The in-plane stress of Si2GeN4 (P2_1/m) depends on the biaxial strain in the (001) plane. We look for the biaxial strain in the (001) plane that gives -5.771 GPa, within 0.900 GPa. For this we run PET-OMat-S calculations in UPET. Settings in between cannot be run. The allowed settings are -2, -1, +1 and +2 %.

The first run is at -2 %. It gives -8.518 GPa.

The last result was too low. The next step follows from the fact that more stretching needs more tensile stress. We therefore try -1 %. The run gives -4.121 GPa. The target, -5.771 GPa, falls between the results for -2 % and -1 %. No setting lies between these two. Neither result is close enough. The best available is -1 %, which gives -4.121 GPa. Linear interpolation puts the target at about -1.4 %.